# Finding a target maximum atomic spin moment within crystals of space group P4/nmm

Among 8 crystals of space group P4/nmm, we look for a maximum atomic spin moment of 1.76 μB, allowing a tolerance of 0.08 μB. The maximum atomic spin moment is computed with PBEsol in Quantum ESPRESSO 7.5, one candidate at a time. As a starting point, the table below gives the mean nearest-neighbour distance of each candidate, taken from earlier calculations.

| candidate | mean nearest-neighbour distance (Å) |
|---|---|
| LaMnSi | 2.5989 |
| RbMnSb | 2.9987 |
| NaMnSb | 2.8575 |
| CdCoAs | 2.5037 |
| CaMnSn | 2.8833 |
| CsMnSb | 3.0327 |
| CsRbMnHgF6 | 2.1970 |
| KMnSb | 2.9514 |

The choice of the next candidate follows a tendency seen in earlier results for crystals of space group P4/nmm, where a larger mean nearest-neighbour distance mostly goes with a larger maximum atomic spin moment. A first calculation for NaMnSb yields 3.60 μB. Since the result is too high, the next candidate should have a smaller mean nearest-neighbour distance. We choose CdCoAs, with 2.5037 Å, and obtain 0.74 μB. A linear estimate from the last two results places the target near a mean nearest-neighbour distance of 2.6299 Å. The closest remaining candidate is LaMnSi (2.5989 Å), which yields 1.80 μB. This crystal matches the target of 1.76 μB within the tolerance and is the one that was looked for.